Matching an elastic constant C12 specification within crystals of space group P3m1

Question: which of 8 crystals of space group P3m1 has an elastic constant C12 of 103.5 GPa, within 3.0 GPa? The elastic constant C12 is calculated for one candidate at a time with PET-OMat-S in UPET.

The table below lists the volume per atom of each candidate, taken from earlier calculations.

```
candidate   volume per atom (Å³)
TiTa3N2                     13.2
MnZn5O6                     12.7
AlInB4N6                     8.2
CaZn3SeS3                   23.6
Al2Cu3Ag                    14.1
MgZnSe2                     25.3
In3NiCu                     18.9
Ta3Si3Ge5C                  20.3
```

Earlier results for crystals of space group P3m1 show that those with a larger volume per atom mostly have a lower elastic constant C12. This guides the choice of candidates. The first candidate is Al2Cu3Ag, and its elastic constant C12 comes out as 97.1 GPa. Next, MnZn5O6, picked for its smaller volume per atom of 12.7 Å³ because the last value was too low. It returns 101.4 GPa. Since this crystal fits, the search stops after two runs.